**Determination of the biaxial strain in the (010) plane that yields a prescribed strain normal to the plane in Mg3Cd4HgSe8 (Pm)**

At which biaxial strain in the (010) plane does the strain normal to the plane of Mg3Cd4HgSe8 (Pm) come to −1.708 %, within 0.200 %? This is determined below with LDA in GPAW. The settings considered here are restricted to -2, -1, +1 and +2 %.

The search is begun at −1 %, where 1.169 % is found.

It is known that a crystal that is stretched in a plane usually gets thinner across it. With the current value too high, the calculation was therefore repeated at +1 %, which yielded −1.099 %.

A linear estimate from the last two runs places the target near +1.5 %. The closest setting available is +2 %, and it yields −2.129 %.

Between the neighbouring settings +1 % and +2 %, the computed values pass the target of −1.708 %, but neither is within the tolerance. The smallest deviation is found for +2 %, at −2.129 %. Interpolating linearly between the two gives an estimate of about +1.6 % for the target.